# Biaxial strain in the (001) plane needed for the target volume per atom of Zr2Hf2Si3Ge (Pm)

Using PBEsol in VASP, we search for the biaxial strain in the (001) plane at which the volume per atom of Zr2Hf2Si3Ge (Pm) equals 17.67 Å³ within 0.04 Å³. The available settings are limited to -2.4, -1.2, 0, +1.2 and +2.4 %.

The first run, at 0 %, gives 17.20 Å³.

The value so far is too low. Since stretching a crystal usually gives it more volume, the next run used +1.2 %, which gave 17.42 Å³.

By a straight line through the last two points, the target lies near +2.6 %. At +2.4 %, the closest available, the result is 17.66 Å³.

That lies within tolerance of the target of 17.67 Å³. The search ends after three runs.